Among 11 crystals that contain vanadium we look for a crystal whose density of states near the Fermi level is 0.716 states/eV per atom to within 0.010 states/eV per atom. Each candidate is calculated separately with HSE06, using VASP. Before these calculations, the structures had been relaxed with a different method, r2SCAN. The following table gives the known mean atomic mass of every candidate.

| candidate | structure | mean atomic mass (u) |
|---|---|---|
| VCo3 | Cu3Au type | 56.94 |
| VMo | CsCl type | 73.45 |
| VWB2 | Amm2 | 64.10 |
| VAl | Cmmm | 38.96 |
| V2In | I4/mmm | 72.23 |
| VGaS2 | R-3m | 46.20 |
| VW | Fd-3m | 117.39 |
| VWSi2C4 | P3m1 | 42.37 |
| Ti2VSiC4 | P3m1 | 27.85 |
| VSe | WC type | 64.96 |
| HfV2SiC4 | P3m1 | 44.56 |

The choice is guided by a trend seen in earlier results for crystals that contain vanadium: where the mean atomic mass is higher, the density of states near the Fermi level is mostly higher.

First, VAl is calculated, with a density of states near the Fermi level of 0.348 states/eV per atom. This is too low, so a crystal with a higher mean atomic mass is taken next: VW, with 117.39 u. It gives 0.713 states/eV per atom. This matches the target of 0.716 states/eV per atom within the tolerance. The crystal sought has been found.